The aim is to identify which of 12 crystals that contain sulfur has a band gap of 1.35 eV within 0.06 eV. Candidates are calculated one after another with MS2 in GPAW 26.7.0. The geometries are those obtained from an earlier relaxation with r2SCAN+D3(BJ). The following table gives the known mean atomic mass of every candidate.

| candidate | structure | mean atomic mass (u) |
|---|---|---|
| WSeS | P3m1 | 98.29 |
| SbS | P-3m1 | 76.91 |
| Nb2W2TeSe2S5 | Pm | 83.28 |
| ZrHfSn2S8 | Pm | 63.63 |
| Ga7InSe7S | P3m1 | 74.23 |
| Sn2Se3S | P-3m1 | 84.40 |
| WMoSe3S | P2_1/m | 91.46 |
| Nb2W2Se3S5 | Pm | 79.23 |
| TaS2 | R-3m | 81.69 |
| Ga2SeS | P-6m2 | 62.62 |
| SnSeS | P6_3mc | 76.58 |
| SiS2 | P4_2/nmc | 30.74 |

In earlier results for crystals that contain sulfur, the band gap is mostly smaller when the mean atomic mass is higher. The selection of candidates is based on this. The calculation of SnSeS is carried out first and gives 1.10 eV. A lower mean atomic mass is sought in the next candidate because the last result lies below the target. This leads to Ga7InSe7S, with 74.23 u, which gives 1.32 eV. The target is thereby met within the tolerance, and this crystal is taken as the one looked for.